### Net spin moment per atom screening across films with (001) faces

Among 9 films with (001) faces, a crystal with a net spin moment per atom of 1.844 μB ± 0.050 μB is sought. Candidates are calculated one by one with AM05 in SIESTA. Structures: relaxed with PBEsol prior to the calculations reported here.

Table: density of states near the Fermi level of the candidates, from earlier calculations.

```
candidate      crystal structure                     film  DOS within 0.2 eV of the Fermi level (states/eV per atom)
TiCr2S4(001)                C2/m                    5.3 Å                                                        0.8
GaMo4S8(001)               F-43m                   14.5 Å                                                        0.5
FeCo3(001)                  C2/c                    6.1 Å                                                        1.0
Sr2VO4(001)               I4/mmm                   12.6 Å                                                        0.4
TiAu2(001)                I4/mmm                    4.2 Å                                                        1.2
MnAs(001)                   Pnma                    6.0 Å                                                        0.8
TiWMoSi6(001)                  –  10 Å, Ti at the surface                                                        0.6
CoPt(001)                   Pmma                    9.1 Å                                                        1.3
AlIn2Fe4(001)                  –  10 Å, In at the surface                                                        0.8
```

Earlier results for films with (001) faces show that those with a higher density of states near the Fermi level mostly have a larger net spin moment per atom. This guides the choice of candidates.

Starting with MnAs(001) gives 1.198 μB. The result is too low. FeCo3(001), with a higher density of states near the Fermi level of 1.0 states/eV per atom, follows and gives 1.871 μB. This is within the tolerance of the target, so this crystal is the one sought.